**Tuning the band gap of SiP2O7 (P6_3/m) by biaxial strain in the (0001) plane**

We seek the biaxial strain in the (0001) plane that brings the band gap of SiP2O7 (P6_3/m) to 8.142 eV, within 0.020 eV, using HSE06@PBE calculations in GPAW. The geometries used here come from a relaxation with PBEsol. Given: calculations can be carried out at -1.5, 0, +1.5 and +3 % and at no intermediate or further setting.

Starting at -1.5 %: 8.239 eV. Since the first run already sat at an end of the range and came out too high, every remaining candidate lies on one side of it. Next: 0 %. Result: 8.129 eV. That meets the target of 8.142 eV within the tolerance, so no further run is needed.